**Screening crystals that contain niobium by phonon-limited resistivity at 300 K**

Among 12 crystals that contain niobium, which one has a phonon-limited resistivity at 300 K of 81.43 μΩ cm, to within 3.00 μΩ cm? Each candidate is calculated in turn with r2SCAN, using the unnamed plane-wave code. For each candidate the Drude plasma energy is known from earlier work, and the values are shown below.

| candidate | Drude plasma energy (eV) |
|---|---|
| NbW (CsCl type) | 8.2 |
| NbMoSi (Fmmm) | 4.1 |
| NbMo (CsCl type) | 8.4 |
| NbN (Cm) | 2.6 |
| TaNb (CsCl type) | 9.0 |
| Nb2Mo3 (I4/mmm) | 7.2 |
| Nb3Au (Cmmm) | 5.7 |
| TaNbMo4 (Cmmm) | 7.0 |
| NbNiGe (P6_3mc) | 2.7 |
| Nb2Mo (P-3m1) | 8.2 |
| NbVN2 (P3m1) | 3.2 |
| NbB2 (I4_1/amd) | 8.2 |

To guide the choice, we rely on earlier results for crystals that contain niobium: where the Drude plasma energy is higher, the phonon-limited resistivity at 300 K is mostly lower.

First, NbMo is calculated, giving a phonon-limited resistivity at 300 K of 4.45 μΩ cm. The result is below the target, so we move to a crystal with a lower Drude plasma energy. We choose NbN (2.6 eV), which gives 80.02 μΩ cm. As this falls within the tolerance, the search ends with this crystal, after two runs in total.